## Locating the share of Au replaced by Cu at which ScAu (CsCl type) attains a target density

The aim is to find the share of Au replaced by Cu that brings the density of ScAu (CsCl type) to 6.6 g/cm³ with a tolerance of 0.3 g/cm³. Calculations are carried out at the PET-MAD-S 1.6 level in UPET 0.3.1. The settings considered here are limited to 0, 25, 50, 75 and 100 %.

At 0 %, the first run returns 10.3 g/cm³.

The starting setting lay at the end of the available range and produced a value that was too high. Only settings on one side are thus admissible, and 50 %, tested next, gives 7.9 g/cm³.

The last two runs, joined by a straight line, indicate a setting of about 77 %. The nearest available choice is 75 %, returning 6.6 g/cm³.

Agreement with 6.6 g/cm³ is thus achieved within the tolerance, concluding the search after three runs.